## Finding the strain along [100] under uniaxial stress at which GaIn3Sb3As (Cm) reaches a target transverse strain

At which strain along [100] under uniaxial stress does the transverse strain of GaIn3Sb3As (Cm) reach 0.375 %, within 0.040 %? Calculations with PBEsol in VASP 6.6.1 answer this. Calculations can be done at -1.5, -0.75, +0.75 and +1.5 % and at no other setting.

At +0.75 %, the first run gives -0.174 %.

It is known that a crystal that is stretched in one direction usually shrinks across it. With the current value too low, the search continues at -1.5 %, which yields 0.370 %.

The result lies close enough to 0.375 %, so the search stops after two runs.